Which biaxial strain in the (010) plane gives SrNb2C2 (P2/m) a mean nearest-neighbour distance of 2.29 Å, to within 0.01 Å? Runs with BLYP in SIESTA 5.4.2 settle the question. Only the settings -2, -1, 0, +1 and +2 % are available for runs.

Run one uses 0 % and returns 2.26 Å.

The current value is too low. From physics we know that stretching a crystal usually moves its atoms apart, so +2 % is the sensible next choice. It yields 2.29 Å. With this result the search is complete.